This part records a search among 11 crystals that contain arsenic for an effective hole mass of 0.95 mₑ, within 0.03 mₑ. Each candidate was calculated on its own with WC in SIESTA 5.4.2.

Here are the candidates with their band gap, as found in earlier calculations:

| candidate | structure | band gap (eV) |
|---|---|---|
| SbAsO4 | I4_1/a | 1.80 |
| Al6AsP5 | C222 | 1.33 |
| Ag6AsPO6 | R3 | 1.58 |
| Ag3AsO3 | R3c | 1.91 |
| Al4In2As3P3 | Cm | 1.46 |
| CuAsS2 | P3m1 | 0.54 |
| MgCdSi2As4 | I-4 | 1.05 |
| Al3Ga3AsP5 | Cm | 1.36 |
| Al3Ga2As4P | Imm2 | 1.22 |
| AlGa6As3P4 | R3m | 0.96 |
| In6AsP5 | C222 | 0.37 |

Earlier results show that, among crystals that contain arsenic, a larger band gap mostly goes with a larger effective hole mass. This guided which candidate I tried next.

I calculated Al3Ga3AsP5 first. The result was 0.25 mₑ. Since the result was too low, the next candidate needed a larger band gap. I chose Ag3AsO3, with 1.91 eV, and got 1.31 mₑ. From a linear estimate through the last two results, the target lies near a band gap of 1.72 eV. The closest remaining candidate is SbAsO4, at 1.80 eV. It gave 0.96 mₑ. This crystal is the one I was looking for, so the search ends here.